This search seeks the biaxial strain in the (001) plane for which the volume per atom of AlGa5As6 (C222) equals 24.01 Å³ within 0.04 Å³. All runs are MACE-MPA-0 calculations in MACE. Only the settings -2, -1, 0, +1 and +2 % are available for calculation.

At 0 %, the first run yields 23.59 Å³. The last result was too low. The relevant physical fact is that stretching a crystal usually gives it more volume. Accordingly, +2 % was chosen next. This run gave 24.03 Å³. The deviation from 24.01 Å³ is within the tolerance. In total, the search took two runs.